The task is to find the biaxial strain in the (0001) plane that brings the volume per atom of Bi4Sb2Te5Se (P3m1) to 32.577 Å³ within 0.020 Å³. I use SevenNet-0+D3(BJ) in SevenNet for each run. For the calculations, I am limited to 0, +1, +2 and +3 %.

At 0 % I obtain 32.275 Å³. +1 % is the next setting I try, because the value is too low and stretching a crystal usually gives it more volume. It yields 32.425 Å³. I draw a straight line through the last two results. It meets the target near +2.0 %, so I run at +2 %, the closest setting, and get 32.586 Å³. That is close enough to the target of 32.577 Å³, and I stop.